Among 10 crystals that contain silicon, the one with a minimum direct gap of 5.02 eV, within 0.10 eV, is sought. The minimum direct gap is calculated with revTPSS in VASP for one candidate at a time. Relaxed structures from PBE served as input for the calculations reported here.

Before the search, the mean atomic mass of each candidate is already available, as shown in the following table.

```
candidate   structure  mean atomic mass (u)
Si5Ge            P3m1                 35.51
SiSn         wurtzite                 73.40
SiGe               Cm                 50.36
Si3SnO8          Cmmm                 27.58
SnSiO4           P2_1                 35.13
Ti3Si3N8           Pm                 24.28
La3Si2N3O4       Immm                 48.24
SiO2           rutile                 20.03
HfSi3O8          Cmmm                 32.56
TaInSi2O8       I-4m2                 39.99
```

Earlier results for crystals that contain silicon show that those with a higher mean atomic mass mostly have a smaller minimum direct gap. This is used to guide the choice of candidates.

1. The first candidate is La3Si2N3O4, for which a minimum direct gap of 1.40 eV is obtained.
2. A lower mean atomic mass is sought in the next candidate because the last result lies below the target. This leads to SiO2, with 20.03 u, which gives 5.05 eV.

The target is thereby met within the tolerance, and this crystal is taken as the one looked for.